I search 10 crystals that contain nickel for an elastic constant C44 of 100.5 GPa, allowing 3.0 GPa. One candidate at a time, I compute the elastic constant C44 with SevenNet-l3i5 in SevenNet 0.13.0. The table below shows the volume per atom for every candidate, taken from earlier calculations.

| candidate | volume per atom (Å³) |
|---|---|
| AlNi7 (I4/mmm) | 11.0 |
| Ti2Al5Ni2Rh5 (P4mm) | 13.6 |
| ZrNi3 (Cu3Au type) | 13.2 |
| Ni3Os (I4/mmm) | 11.7 |
| CoNi2Ru3Si3 (I-4m2) | 13.7 |
| Nb2CoNiSi2 (R-3m) | 15.5 |
| Co2Ni2RuSi10 (R-3m) | 13.4 |
| Ni3Pt (Cu3Au type) | 12.2 |
| CdNi2Ru (Heusler) | 13.8 |
| Ni2IrSi6 (I4/mmm) | 14.1 |

Among crystals that contain nickel, a larger volume per atom has mostly gone with a lower elastic constant C44 in earlier results, and this guides my choice. I begin with Nb2CoNiSi2 and get an elastic constant C44 of 62.4 GPa. The result is below the target. Next I try Ni2IrSi6, whose volume per atom is smaller (14.1 Å³), and obtain 31.1 GPa. With Ni2IrSi6 I went further from the target, contrary to the rule of thumb. The volume per atom alone does not decide the matter, and I go on. To bring the value up I need a smaller volume per atom, so I calculate Ni3Os (11.7 Å³) and find 144.6 GPa. The straight line through the last two results crosses the target at a volume per atom of about 12.6 Å³. I therefore calculate Ni3Pt (12.2 Å³), which gives 101.6 GPa. That matches the target of 100.5 GPa within the tolerance, so I stop here.